The task was to identify which of 13 crystals that contain strontium has an elastic constant C12 of 82.4 GPa within 5.0 GPa. The elastic constant C12 was computed successively for individual candidates with SevenNet-0 in SevenNet.

The following table gives the mean nearest-neighbour distance of the candidates, taken from earlier calculations.

```
candidate,mean nearest-neighbour distance (Å)
SrCa6Pb (P4/mmm),3.641
SrTi2PbO6 (Fm-3m),2.143
Sr4Sb2O (I4/mmm),2.864
Sr2TiCrO6 (P4/mmm),2.107
SrLaTiAlO6 (F-43m),2.083
SrZrS2F2 (P4mm),2.511
Sr2ZrIrO6 (P4/mmm),2.192
SrCaF4 (P4/mmm),2.441
Sr2TiN2F2 (I4/mmm),2.252
Sr2WTeO8 (I-4),1.970
SrCaSn2O6 (P4/mmm),2.209
SrZrRu2O6 (Fm-3m),2.126
Sr2GaAuO4 (P4/mmm),2.251
```

The choice of candidates was guided by earlier results for crystals that contain strontium, in which a larger mean nearest-neighbour distance mostly goes with a lower elastic constant C12. For Sr2TiN2F2, the first candidate, the calculation yields 61.4 GPa. Since the result is too low, Sr2TiCrO6, whose mean nearest-neighbour distance is smaller at 2.107 Å, was calculated next, giving 125.6 GPa. Fitting a straight line to the last two points, the target corresponds to a mean nearest-neighbour distance near 2.205 Å. SrCaSn2O6, at 2.209 Å, is the nearest candidate left and yields 80.4 GPa. This crystal thus satisfies the target of 82.4 GPa within the tolerance and is the one sought.